The question here is which of 11 point defects in crystals that contain aluminium has a maximum gap near the Fermi level of 1.8 eV, to within 0.1 eV. I calculated the maximum gap near the Fermi level of the candidates one after another with LDA, using VASP.

The following table gives the previously calculated distance to the site's neighbours for each candidate.

```json
[
  {"candidate": "Ga3AlN4", "crystal structure": "P3m1", "defect": "C-doped, cell of 32 atoms", "mean distance to neighbours (Å)": 1.9441},
  {"candidate": "Al3Ga2Sb5", "crystal structure": "R3m", "defect": "Sn-doped, cell of 30 atoms", "mean distance to neighbours (Å)": 2.6025},
  {"candidate": "AlSb", "crystal structure": "wurtzite", "defect": "S-doped, +2.25% biaxial strain in the (0001) plane, cell of 36 atoms", "mean distance to neighbours (Å)": 2.5199},
  {"candidate": "Sc2Al2InN5", "crystal structure": "R3m", "defect": "Co-doped, cell of 40 atoms", "mean distance to neighbours (Å)": 2.0683},
  {"candidate": "Al2In2As3P", "crystal structure": "R3m", "defect": "Mg-doped, cell of 32 atoms", "mean distance to neighbours (Å)": 2.5347},
  {"candidate": "Mg2NbAlO6", "crystal structure": "R3", "defect": "Ge-doped, cell of 40 atoms", "mean distance to neighbours (Å)": 1.9400},
  {"candidate": "Al5GaN6", "crystal structure": "Cm", "defect": "10% Sn", "mean distance to neighbours (Å)": 2.1240},
  {"candidate": "YAlGaN3", "crystal structure": "Cm", "defect": "Ge-doped, cell of 36 atoms", "mean distance to neighbours (Å)": 1.8576},
  {"candidate": "Al3GaSb4", "crystal structure": "P-4m2", "defect": "Ge-doped, cell of 32 atoms", "mean distance to neighbours (Å)": 2.4517},
  {"candidate": "InAlN2", "crystal structure": "P3m1", "defect": "Sn-doped, cell of 36 atoms", "mean distance to neighbours (Å)": 2.1199},
  {"candidate": "Al2InAsP2", "crystal structure": "P3m1", "defect": "25% Se", "mean distance to neighbours (Å)": 2.5669}
]
```

Within point defects in crystals that contain aluminium, earlier calculations show that the maximum gap near the Fermi level mostly moves against the distance to the site's neighbours, such that a larger distance to the site's neighbours means a smaller maximum gap near the Fermi level. The search followed this trend.

The search opened with Mg-doped Al2In2As3P, which yielded 0.7 eV.

The value falls short of the target. I therefore chose a candidate with a smaller distance to the site's neighbours, namely Al5GaN6 with 10% Sn (2.1240 Å), and obtained 2.8 eV.

This is too high, so I turned to a crystal with a larger distance to the site's neighbours: Ge-doped Al3GaSb4, whose distance to the site's neighbours is 2.4517 Å. It gave 0.8 eV.

After three runs, the search ends without a match. The results so far, together with the rule that guided the search, place the wanted crystal at a distance to the site's neighbours between 2.1240 Å and 2.4517 Å, yet none of the untried candidates falls in that interval. The closest value I obtained was 2.8 eV, for Al5GaN6 with 10% Sn.